The target is an in-plane stress of 3.152 GPa for Hf7V (P-6m2), within 0.300 GPa. We calculate with PET-OMAD-S in UPET to locate the biaxial strain in the (0001) plane that gives it. Runs are available at -2, -1, +1 and +2 % and at no other setting.

A first calculation at -1 % gives -1.597 GPa. It is known that more stretching needs more tensile stress. As the present result is too low, the search continues with +1 % and finds 1.515 GPa. From the last two runs, a linear estimate puts the target at about +2.1 %. The run at +2 %, the nearest available setting, returns 3.194 GPa. With this the search reaches 3.152 GPa within the tolerance and stops.

The table below lists every run described above, in the order we carry them out.

| strain (%) | in-plane stress (GPa) |
|---|---|
| -1 | -1.597 |
| 1 | 1.515 |
| 2 | 3.194 |